Task: find the strain along a shortest lattice vector under uniaxial stress that brings the band gap of W2Se3S (single layer) to 1.536 eV (tolerance 0.007 eV). Method: PBE, program: VASP. Runs can be carried out at 0, +1, +2 and +3 % and at no other setting.

At 0 %, the first run yields 1.582 eV. The first run lies at a limit of the range, and its result is too high. Only one direction is left. The run at +2 % gives 1.494 eV. Fitting a straight line to the last two runs gives roughly +1.0 %. The closest setting is +1 %, where the value is 1.540 eV. The result lies within the tolerance, and the search stops here, after three runs.

The table below collects every run described so far, in the sequence in which they were performed.

| strain (%) | band gap (eV) |
|---|---|
| 0 | 1.582 |
| 2 | 1.494 |
| 1 | 1.540 |